### Ti5TlSe8 (C2/m): finding the pressure that gives a chosen lattice parameter b

This section determines the pressure at which Ti5TlSe8 (C2/m) attains a lattice parameter b of 3.558 Å, with a tolerance of 0.004 Å. All runs use PET-MAD-S 1.6 in UPET 0.3.1. Calculations can be run only at the settings 0, 1, 2 and 3 GPa.

A first calculation at 1 GPa gives 3.590 Å. At this stage the value is too high. Because pressure usually shortens the lattice parameters, the search moves to 2 GPa. The result is 3.568 Å. A further step in the same direction is needed. The run at 3 GPa gives 3.546 Å. Between the neighbouring settings 2 GPa and 3 GPa, the result passes the target of 3.558 Å. Neither setting comes within the tolerance. The closest value belongs to 2 GPa and is 3.568 Å. An estimate by straight-line interpolation gives about 2.5 GPa for the target.